Search among 11 crystals of space group R3m that contain phosphorus for an estimated Vickers hardness of 3.6 GPa, within 0.3 GPa. Each estimated Vickers hardness is calculated separately, with PBEsol in VASP 6.6.1.

We start from known values. Earlier calculations give the following bulk modulus for the candidates:

| candidate | bulk modulus (GPa) |
|---|---|
| InSiP | 72 |
| GaBP2 | 111 |
| Al2In3P5 | 74 |
| Ga5As2P3 | 79 |
| In5As2P3 | 61 |
| GaInSbP | 58 |
| Al5As2P3 | 81 |
| In4Sb2AsP | 49 |
| InBAsP | 82 |
| In4SbAs2P | 53 |
| B5As2P3 | 157 |

The choice rests on earlier results for crystals of space group R3m that contain phosphorus. In these, the bulk modulus and the estimated Vickers hardness mostly rise together.

The search begins with GaInSbP, whose estimated Vickers hardness is 4.7 GPa. The result is above the target. So the next pick is In4SbAs2P, with a lower bulk modulus of 53 GPa. It gives 3.7 GPa. This crystal matches the target 3.6 GPa. The search stops after two runs.